Here we search for one setting. What strain along [001] under uniaxial stress brings the uniaxial stress of LiInO2 (I4_1/amd) to 1.02 GPa? We accept any result within 0.10 GPa. The runs use the unnamed code with PBEsol. The answer must come from the settings we can actually run. Those are -2, -1, +1 and +2 %, and only those.

We begin with a run at +1 %. It returns 0.54 GPa.

So far the value is too low. Since more stretching needs more tensile stress, the search moves to +2 %. That run gives 1.01 GPa. That is within the tolerance, so the search ends.